The transverse strain of SrCuSeF (P4/nmm) is to reach 0.58 %, within 0.08 %, by a suitable choice of strain along [110] under uniaxial stress. Calculations with PET-OMAD-S in UPET find it. The available settings are limited to -2, -1, +1 and +2 %.

Run 1, at -1 %, gives 0.36 %.

The value is too low. We know that a crystal that is stretched in one direction usually shrinks across it, so -2 % is the setting to try, and it yields 0.75 %. Between -2 % and -1 % the result passes 0.58 %, but no available setting lies within the tolerance. Best: -2 %, giving 0.75 %. A straight line through the two results gives about -1.6 % for 0.58 %.